Among 15 crystals that contain molybdenum, one with a volume per atom of 13.44 Å³ is sought. The tolerance is 0.40 Å³. Calculations use LDA in VASP and cover one candidate per run.

The following table gives each candidate with its mean atomic mass, known beforehand.

```
candidate,structure,mean atomic mass (u)
NbMoB4,Pmmm,38.68
ZrMoC2,R-3m,52.80
WMoTe2Se2,P-6m2,115.49
WMoC,I-4m2,97.27
TiMoN,I4_1md,52.61
TaCo4Ni2Mo,Amm2,78.75
NbMo7,C2/m,95.57
LuMo6S8,R-3,67.14
Al3Mo,I4/mmm,44.22
CoMo2,fluorite,83.61
VMo3,Immm,84.70
Cu2Mo,P6/mmm,74.35
MoTeSe,P-6m2,100.84
CuMo,WC type,79.75
WMoSe6,P4/mmm,94.20
```

The choice of candidates relies on earlier results for crystals that contain molybdenum. There, the volume per atom mostly rises with the mean atomic mass. Those with a higher mean atomic mass mostly have a larger volume per atom.

The search starts with VMo3. The calculated volume per atom is 14.47 Å³.

The value lies above the target. So the next candidate should have a lower mean atomic mass. CuMo is chosen, at 79.75 u. Its result is 13.36 Å³.

The tolerance is met. This crystal is the result of the search.